**Setting the volume per atom of ZnO (zinc blende) by variation of share of Zn replaced by Cd**

For ZnO (zinc blende), the share of Zn replaced by Cd is sought at which the volume per atom equals 13.54 Å³ to within 0.20 Å³. The volume per atom is calculated with PBE using VASP. Only the settings 0, 25, 50, 75 and 100 % were available for the calculations.

The first run, at 75 %, gave 15.78 Å³. The value exceeds the target, and one run alone does not indicate the direction. A second run at 25 % gave 13.45 Å³. This result falls within the accepted tolerance around the target of 13.54 Å³. No further setting was tested. Exactly 13.54 Å³ would correspond to approximately 26.9 %, by interpolation between the runs.